Which of the crystals that contain lead has the Fermi velocity we want

Here is how I searched the 14 crystals that contain lead for one with a Fermi velocity of 7.5 ×10⁵ m/s, to within 0.2 ×10⁵ m/s. Each Fermi velocity was calculated separately with LDA in Elk. The crystal structures themselves had been relaxed beforehand with PBEsol.

For every candidate the mean atomic mass was already available, as the table below shows.

```
candidate	mean atomic mass (u)
InPbS2 (P4/mmm)	96.53
Ca3Pb (Cu3Au type)	81.86
PtPb (NiAs type)	201.14
InPbO2 (P4/mmm)	88.50
InPbSe2 (P4/mmm)	119.99
HgPbTeSe (R3m)	153.59
LiSnPb2 (Heusler)	135.01
GeSnPb2 (P3m1)	151.44
SiPb (I-4m2)	117.64
GePb (zinc blende)	139.91
Na2InPb (F-43m)	92.00
LiPb (Fd-3m)	107.07
GeSn2Pb (P3m1)	129.31
Ti2SiPb (P-6m2)	82.75
```

For crystals that contain lead, earlier results show the mean atomic mass and Fermi velocity mostly rise together: where the mean atomic mass is higher, the Fermi velocity is mostly higher as well. That guided the choice.

1. For Ca3Pb, the first one I calculated, the result was 2.5 ×10⁵ m/s.
2. The value fell short, so I went on to GeSnPb2, whose mean atomic mass of 151.44 u is higher. It came out at 7.4 ×10⁵ m/s.

That makes this crystal the one being looked for, and the search stops here.